# Search over share of Al replaced by Ga for a chosen mean nearest-neighbour distance of Al2AsP (R3m)

Target: a mean nearest-neighbour distance of 2.3783 Å for Al2AsP (R3m), within 0.0007 Å. Setting varied: share of Al replaced by Ga. Each run is calculated with PBEsol in VASP. Runs are available only at the following settings: 0, 16.7, 66.7, 83.3 and 100 %.

The search starts at 83.3 %, where the result is 2.3809 Å. Too high, but a single run cannot show which way to move. The second run, at 100 %, yields 2.3784 Å. With this result inside the tolerance, the workflow finishes after two runs.